### What biaxial strain in the (0001) plane brings Zn2SeS (P3m1) to the wanted in-plane stress

Problem: find the biaxial strain in the (0001) plane for which the in-plane stress of Zn2SeS (P3m1) is -2.0 GPa, within 0.2 GPa. Method: calculations with PET-MAD-S 1.6, carried out in UPET 0.3.1. Runs are possible at -1.5, -0.75, +0.75 and +1.5 % and at no other setting.

We start at +1.5 %. The result is 1.9 GPa. The value so far is too high. Since more stretching needs more tensile stress, the next setting to try is +0.75 %, which gives 1.0 GPa. A straight line through the last two runs reaches the target at about -1.75 %. The nearest available setting is -1.5 %, which gives -2.1 GPa. The search is therefore complete after three runs, with the result within the tolerance.